A search for a set formation energy across crystals of four elements

The task is to find which of 14 crystals of four elements has a formation energy of -2.7823 eV/atom, within 0.1000 eV/atom. We calculate the formation energy one candidate at a time with PBE in the unnamed code.

The table below lists the volume per atom of each candidate from earlier calculations.

| candidate | structure | volume per atom (Å³) |
|---|---|---|
| K2SnPbBr6 | P4/mmm | 41.6 |
| CrAl3Cd2S8 | R-3m | 19.8 |
| Ce2ZrCoO6 | Fm-3m | 12.6 |
| KScTi2O6 | P4/mmm | 11.5 |
| InB3Sb2P2 | R3m | 18.5 |
| CsAgAuCl3 | Ama2 | 35.0 |
| LaY2GaO6 | P3m1 | 13.6 |
| Sc2Co2N3Cl3 | P-6m2 | 15.3 |
| Zr2HfVO8 | Pmm2 | 11.0 |
| ZrRu6Si3Ge3 | P-6m2 | 15.2 |
| SrLi4Pb3N4 | I-42m | 17.6 |
| BaSrTi2O6 | P4mm | 12.8 |
| BaSnSO2 | P4/mmm | 18.5 |
| Na4MgTe2Cl2 | I4/mmm | 26.4 |

For crystals of four elements, earlier results link a larger volume per atom to a higher formation energy in most cases, and the search follows this trend. The first calculation, for CrAl3Cd2S8, returns a formation energy of -0.9123 eV/atom. To bring the value down, we pick a crystal with a smaller volume per atom, KScTi2O6 at 11.5 Å³. It gives -2.7782 eV/atom. The result lies within the tolerance, so this is the crystal we look for, found after two runs.